### Selecting among crystals that contain iridium by volume per atom

Which of 14 crystals that contain iridium has a volume per atom of 15.04 Å³, within 0.20 Å³? We answer this by calculating the volume per atom of one candidate after another with MACE-MPA-0 in MACE.

The mean atomic mass, known beforehand for all candidates, is given in the table below.

| candidate | structure | mean atomic mass (u) |
|---|---|---|
| Mn3Al3IrSn | P-6m2 | 69.59 |
| Al4PtIr2 | C2/m | 98.21 |
| Ti3Ir2W3 | Pmm2 | 134.95 |
| Ir2N | antifluorite | 132.82 |
| Al6Co2CuIr3 | P-3m1 | 76.66 |
| Ni3IrSi2Ge2 | Pm | 71.22 |
| Al3NiPtIr | P4mm | 87.82 |
| TaIrO4 | Pmn2_1 | 72.86 |
| PtIrGe2 | Pmc2_1 | 133.14 |
| Ir3RuO8 | R-3 | 67.14 |
| La2AgIrSb2 | R3m | 136.91 |
| Ni2AuIr | Pmmm | 126.64 |
| MgAlIr2 | Heusler | 108.93 |
| PtIr7SiGe7 | Cm | 129.82 |

Among crystals that contain iridium, a higher mean atomic mass mostly goes with a larger volume per atom, according to earlier results. The search uses this trend.

1. The first candidate is Al4PtIr2, with a calculated volume per atom of 17.64 Å³.
2. Since the result exceeds the target, the next candidate has a lower mean atomic mass. This is TaIrO4 (72.86 u), which gives 11.65 Å³.
3. From the last two results, a linear estimate suggests a mean atomic mass of about 87.21 u. Among the remaining crystals, Al3NiPtIr (87.82 u) is closest, and its value is 13.40 Å³.

The results indicate that the wanted crystal should have a mean atomic mass between 87.82 u and 98.21 u, in line with the rule used to select candidates. None of the candidates not yet computed lies in this range. The closest value obtained was 13.40 Å³, for Al3NiPtIr, with 15.04 Å³ as the target. The search comprised three runs in total.